Determination of the share of Na replaced by Cs that gives NaI (rock salt) a specified lattice parameter a

The search concerns NaI (rock salt) and asks which share of Na replaced by Cs brings its lattice parameter a to 7.4053 Å, within 0.0600 Å. The answer is obtained from PET-OMAD-S calculations in UPET. Calculations are available only at 0, 25, 50, 75 and 100 %.

At 25 %, the starting point, the calculation gives 6.9095 Å. The value is too low, and one run alone does not indicate the direction of change. A second run at 75 % is therefore made, giving 7.4434 Å. The value is thus close enough to the target of 7.4053 Å, and the search concludes. Interpolated between the calculated points, exactly 7.4053 Å would be attained at about 71.4 %.